## Biaxial strain in the (001) plane and the strain normal to the plane of Zr2Br3Cl5 (P1): locating a target value

Exercise: at which biaxial strain in the (001) plane does the strain normal to the plane of Zr2Br3Cl5 (P1) reach 1.342 %, within 0.200 %? We answer this with calculations using PBE+D3(BJ) in VASP 6.6.1. Only the following settings can be computed: -2, -1, +1 and +2 %.

At +1 %, the first calculation gives -0.775 %.
The value so far is too low. We know that a crystal that is stretched in a plane usually gets thinner across it. So the next setting is -2 %, on the side this points to. It gives 1.853 %.
Draw a straight line through the last two results. It meets the target near -1.4 %. We run at -1 %, the closest setting. The result is 0.865 %.
The search ends without a match. The results for -2 % and -1 % lie on either side of 1.342 %. Both miss the tolerance. We report -1 %, which comes closest with 0.865 %. Drawing a straight line between the two results gives about -1.5 % for the target.